## The maximum zone-centre phonon frequency without LO shift of crystals that contain platinum: finding a match to a target

Which of 11 crystals that contain platinum has a maximum zone-centre phonon frequency without LO shift of 269.7 cm⁻¹, within 10.0 cm⁻¹? The maximum zone-centre phonon frequency without LO shift is calculated with r2SCAN+rVV10 in the unnamed plane-wave code, one candidate at a time.

The mean nearest-neighbour distance of the candidates, taken from earlier calculations, is listed below.

<table>
<tr><th>candidate</th><th>structure</th><th>mean nearest-neighbour distance (Å)</th></tr>
<tr><td>PtSnSeS3</td><td>P3m1</td><td>2.5038</td></tr>
<tr><td>TiPtSi</td><td>Pnma</td><td>2.4638</td></tr>
<tr><td>Pt2SnS6</td><td>P-3m1</td><td>2.4474</td></tr>
<tr><td>NbPt3S8</td><td>P-3m1</td><td>2.4043</td></tr>
<tr><td>PtTe2</td><td>CdI2 type</td><td>2.7026</td></tr>
<tr><td>ZrPtSe4</td><td>P2/m</td><td>2.5747</td></tr>
<tr><td>Al3NiPt</td><td>P3m1</td><td>2.4678</td></tr>
<tr><td>Pt2TeSe2S</td><td>P3m1</td><td>2.5230</td></tr>
<tr><td>PtMoTe4</td><td>P-6m2</td><td>2.7186</td></tr>
<tr><td>PtSnTe4</td><td>P-3m1</td><td>2.8387</td></tr>
<tr><td>Be2PtRu</td><td>P4/mmm</td><td>2.4014</td></tr>
</table>

For crystals that contain platinum, earlier results link a larger mean nearest-neighbour distance to lower values of maximum zone-centre phonon frequency without LO shift in most cases, which guides the choice of candidate.

1. The first result, for Be2PtRu, is 501.6 cm⁻¹.
2. The value is too high, so PtMoTe4 is tried next for its larger mean nearest-neighbour distance of 2.7186 Å. It gives 273.7 cm⁻¹.

This is the crystal that was looked for, and the search ends.